To find a crystal among 12 crystals that contain sulfur with a volume per atom of 16.85 Å³, within 0.50 Å³, the candidates were calculated one by one with SevenNet-l3i5, using SevenNet.

The search made use of the mean atomic mass, known for every candidate, as listed in the following table.

| candidate | structure | mean atomic mass (u) |
|---|---|---|
| PbS | rock salt | 119.6 |
| MnZnSO | P3m1 | 42.1 |
| RhS2 | Pnnm | 55.7 |
| Hf3TiS8 | I-42m | 70.0 |
| InTlS2 | I4/mcm | 95.8 |
| ZnAu2GeSe2S2 | Fmm2 | 94.3 |
| BaVS3 | P6_3/mmc | 56.9 |
| CdS | P6_3mc | 72.2 |
| Pb2SeS | P4/nmm | 131.4 |
| ZrSiGeS6 | P2 | 42.7 |
| Li2NbOsS6 | R-3 | 48.9 |
| Li2Pd3SO8 | R-3m | 35.2 |

The choice was guided by earlier results for crystals that contain sulfur, in which a higher mean atomic mass mostly went with a larger volume per atom. For the first candidate, ZnAu2GeSe2S2, the calculation gave a volume per atom of 23.89 Å³. This was too high, so a crystal with a lower mean atomic mass was tried next: BaVS3, with a mean atomic mass of 56.9 u. It gave 22.42 Å³. The value exceeded the target, and Li2Pd3SO8, whose mean atomic mass of 35.2 u was lower, was calculated next. It gave 11.59 Å³. A straight line through the last two results placed the target at a mean atomic mass of about 45.7 u. Of the remaining candidates, ZrSiGeS6 came nearest, with 42.7 u, and gave 33.95 Å³. Based on a linear estimate from the last two results, the target corresponded to a mean atomic mass of about 37.0 u. Next came MnZnSO, the nearest remaining candidate (42.1 u), which gave 17.03 Å³. This crystal therefore matched the target of 16.85 Å³, and the search was complete after five runs.